Calculations with RPBE in VASP determine at which pressure the density of SiGeSn2 (P3m1) reaches 4.69 g/cm³, to within 0.02 g/cm³. Calculations are available only at 0, 1.5, 3 and 4.5 GPa.

At 3 GPa, the first run yields 4.98 g/cm³. So far the result is too high. Because pressure raises the density, the search moves to 1.5 GPa. The result there is 4.85 g/cm³. The linear estimate from the last two runs is about −0.3 GPa. The closest setting available is 0 GPa, which gives 4.70 g/cm³. This matches the target within the tolerance. The search ends here, after three runs.